## How the biaxial strain in its plane sets the band gap of W2MoSe2S4 (single layer)

In this example, the question is at which biaxial strain in its plane the band gap of W2MoSe2S4 (single layer) reaches 1.372 eV, within 0.040 eV. To answer it, we run calculations with PBEsol in GPAW with local orbitals. Before you choose, check which settings are available. The calculations exist only for 0, +1, +2 and +4 %.

Starting at 0 %, the result is 1.787 eV. Because we started at an extreme setting and the result was too high, there is only one direction left to go. Next comes +1 %, which gives 1.607 eV. Using a straight line through the two latest results, the estimate is about +2.3 %. The closest setting we can use is +2 %, and it yields 1.371 eV. We are now within the tolerance, which ends the search after three runs.